This record follows a search for the biaxial strain in the (0001) plane that brings the volume per atom of WS2 (P6_3/mmc) to 17.38 Å³, within 0.05 Å³. All runs used LDA in Quantum ESPRESSO. Results can be looked up for the settings 0, +1.2, +2.4 and +3.6 %, but not for any intermediate setting.

Starting at +2.4 %, we obtain 17.74 Å³. At this point the result is too high. It is known that stretching a crystal usually gives it more volume. The search therefore continues with +1.2 %, and the value becomes 17.41 Å³. This is within the tolerance, so the search stops here.